For NaInS2 (R-3m), the mean nearest-neighbour distance depends on the biaxial strain in the (0001) plane. Runs with PBE in VASP 6.6.1 are used to find where it equals 2.7427 Å, within 0.0020 Å. The settings open to calculation are -1.2, 0, +1.2 and +2.4 %.

We begin at +2.4 %. The result is 2.7579 Å.
The current value is too high. Since stretching a crystal usually moves its atoms apart, the setting should move accordingly. The next run uses 0 %. Its value is 2.7298 Å.
By a linear estimate, the target lies at about +1.1 %. The closest setting we can use is +1.2 %, which gives 2.7437 Å.
The result falls within the tolerance around the target. The search is complete after three runs.